# Screening crystals that contain gallium for a target density of states near the Fermi level

The question is which of 8 crystals that contain gallium has a density of states near the Fermi level of 0.7 states/eV per atom, within 0.1 states/eV per atom. The density of states near the Fermi level is calculated one candidate at a time with optB88-vdW in SIESTA. The crystal structures were relaxed beforehand with r2SCAN. Each candidate's mean atomic mass is already known. The table below shows these values.

```
candidate,structure,mean atomic mass (u)
GaCuRe2,P4/mmm,126.4
Ga3Ge2,P4/mbm,70.9
GaAgRe2,P4/mmm,137.5
MgGaIn2,I-4m2,80.9
LuGa5Co,P4/mmm,83.2
TiGa5Cu2,I4/mmm,65.4
TiMn2Ga5,I4/mmm,63.3
GaAuRe2,P4/mmm,159.8
```

For crystals that contain gallium, earlier results link the mean atomic mass and the density of states near the Fermi level. Where the mean atomic mass is higher, the density of states near the Fermi level is mostly higher. This guides the selection. First, Ga3Ge2 is calculated. The result is 0.5 states/eV per atom. The result falls short of the target. So we choose LuGa5Co, whose mean atomic mass is higher at 83.2 u. Its result is 0.3 states/eV per atom. For LuGa5Co, the result went the wrong way. The mean atomic mass alone does not determine the outcome. As the value is below the target, GaAgRe2 is chosen next for its higher mean atomic mass of 137.5 u, and it gives 0.9 states/eV per atom. From a linear estimate through the last two points, the target lies at a mean atomic mass of about 119.4 u. GaCuRe2, at 126.4 u, comes closest and returns 0.7 states/eV per atom. This crystal meets the requirement. The search ends after four runs.